The goal is a band gap of 0.602 eV for ZnCdTe2 (R3m), within 0.007 eV. We vary the biaxial strain in the (0001) plane and calculate with PBEsol in GPAW. Calculations are available only at -4.5, -3, -1.5 and 0 %.

A first run at 0 % yields 0.743 eV. The search began at an end of the available settings. That result exceeds the target. The next candidate is −1.5 %, on the only side left. It yields 0.734 eV. Still short of the target. A run further on, at −3 %, yields 0.694 eV. The direction is right. The step was not large enough, so we continue to −4.5 %. It gives 0.606 eV. The tolerance is met, and the search ends here.